We search for the biaxial strain in the (001) plane that gives Ca4Sb2O (I4/mmm) a maximum zone-centre phonon frequency without LO shift of 374.0 cm⁻¹ within 3.0 cm⁻¹. The maximum zone-centre phonon frequency without LO shift is calculated with r2SCAN in VASP. Only the settings -3, -2, -1 and 0 % are available for calculation.

A first calculation at -2 % gives 396.4 cm⁻¹. This is above the target. Since one run gives no direction, a second is made at -3 %. The result is 420.4 cm⁻¹. A linear estimate gives about -1.1 %. The nearest setting that can be used is -1 %. It gives 373.4 cm⁻¹. This result matches the target of 374.0 cm⁻¹ within the tolerance. The search ends here, after three runs.